Using PBE in VASP, we look for the share of Ga replaced by Al that brings the lattice parameter c of ScGa3In2N6 (Cm) to 7.958 Å, allowing a tolerance of 0.006 Å. It should be kept in mind that the calculations were restricted to 0, 33.3, 66.7 and 100 %.

Starting at 0 %, the result is 8.061 Å.

A value that is too high at the very end of the range leaves only one direction open. The search accordingly moves to 66.7 %, where the result is 7.960 Å.

This meets the target of 7.958 Å within the tolerance, which concludes the search after two runs.